GaN (wurtzite): adjusting shear strain between [11-20] and [0001] to obtain a required minimum direct gap

For GaN (wurtzite), the question is which shear strain between [11-20] and [0001] yields a minimum direct gap of 2.171 eV, within 0.006 eV. The answer is sought through LDA calculations performed with SIESTA. Calculations are available only at the following settings: 0, +1.5, +3 and +4.5 %.

The search begins at 0 %, which gives 2.198 eV. An extreme setting was used for the first run, and the resulting value exceeded the target. The remaining settings all lie on one side of it. Of these, +3 % came next and gave 2.125 eV. A straight line through the last two runs reaches the target at about +1.1 %. The nearest available setting, +1.5 %, gives 2.171 eV. This meets the target within the tolerance. The search concludes after three runs.